This search uses PBEsol+D3 in PySCF 2.15.1 to find out at which biaxial strain in the (100) plane the minimum direct gap of SnO (Pmn2_1) comes to 1.871 eV, within 0.005 eV. Before these calculations, the crystal structures were relaxed with r2SCAN+D3(BJ). The available settings are limited to -1.5, -1, -0.5 and 0 %.

Run one is at 0 % and comes out at 1.887 eV.

Run one used an extreme setting, and its value was too high. That leaves settings on one side only, and -1 % comes next, giving 1.835 eV.

Drawing a straight line through the last two results puts the target near -0.31 %. We run the nearest available setting, -0.5 %, and get 1.861 eV.

The target of 1.871 eV lies between what -0.5 % and 0 % give, and those two are neighbours, so no setting remains to try. Neither result is within tolerance. The best available is -0.5 % with 1.861 eV, and linear interpolation suggests about -0.31 %.

Below is a summary of all runs, in the same order in which they were carried out.

| strain (%) | minimum direct gap (eV) |
|---|---|
| 0 | 1.887 |
| -1 | 1.835 |
| -0.5 | 1.861 |